Screening crystals that contain hafnium by their effective hole mass

The task is to find, among 12 crystals that contain hafnium, a crystal whose effective hole mass is 0.563 mₑ, allowing a deviation of 0.060 mₑ. We calculate the candidates one after another with r2SCAN in VASP. The geometry of each crystal was fixed in advance by a relaxation with PBEsol.

Before we begin, it is helpful to see the band gap of each candidate. The values in the table come from earlier calculations.

<table>
<tr><th>candidate</th><th>band gap (eV)</th></tr>
<tr><td>ZrHf2O6 (P-3m1)</td><td>4.112</td></tr>
<tr><td>CaZrHfPbO6 (I-4)</td><td>3.873</td></tr>
<tr><td>Sr3HfTi2O9 (P4/mmm)</td><td>2.236</td></tr>
<tr><td>ZrHfSiGeO8 (P2)</td><td>4.794</td></tr>
<tr><td>Hf3GeO8 (P2/m)</td><td>3.082</td></tr>
<tr><td>HfSiGe2O8 (P3m1)</td><td>3.983</td></tr>
<tr><td>HfSi5C6 (P3m1)</td><td>1.341</td></tr>
<tr><td>HfO2 (P2_1/c)</td><td>4.547</td></tr>
<tr><td>BaSrHf2O6 (Cmmm)</td><td>4.205</td></tr>
<tr><td>Hf2SeS3 (Imm2)</td><td>0.557</td></tr>
<tr><td>HfO2 (rutile)</td><td>4.546</td></tr>
<tr><td>HfTiSn2O6 (P4/mmm)</td><td>1.381</td></tr>
</table>

Earlier results for crystals that contain hafnium show that those with a larger band gap mostly have a larger effective hole mass. We use this trend to guide our choice.

We begin with HfO2 (P2_1/c). Its effective hole mass comes out as 2.485 mₑ. Since the value is too high, the next candidate should have a smaller band gap. We take HfSi5C6 (1.341 eV) and find 0.737 mₑ. This is too high, so we next choose a crystal with a smaller band gap: Hf2SeS3, whose band gap is 0.557 eV. It gives 0.418 mₑ. At this point the search has no crystal to propose. With 0.563 mₑ as the goal, the results so far and the rule we followed indicate a band gap between 0.557 eV and 1.341 eV for the wanted crystal. None of the remaining candidates has a value in that range. For reference, the closest result was that of Hf2SeS3, at 0.418 mₑ.